At which biaxial strain in the (001) plane does the minimum direct gap of ZnCdPb6Se8 (P2/m) come to 0.686 eV, within 0.010 eV? Calculations with PBE in VASP 6.6.1 are used to answer this. Calculations are available only at the following settings: -1.5, 0, +1.5 and +3 %.

Starting at +1.5 %, the result is 0.573 eV. Too low so far. To find out which way to move, a second run is made at -1.5 %, and it yields 0.459 eV. This is further from the target than before, so +3 %, in the opposite direction, is tried next. It gives 0.685 eV. The result agrees with the target of 0.686 eV within the tolerance, so the search stops here.

For reference, the runs described above are tabulated here in the order in which they were performed.

```json
[
  {"strain (%)": 1.5, "minimum direct gap (eV)": 0.573},
  {"strain (%)": -1.5, "minimum direct gap (eV)": 0.459},
  {"strain (%)": 3, "minimum direct gap (eV)": 0.685}
]
```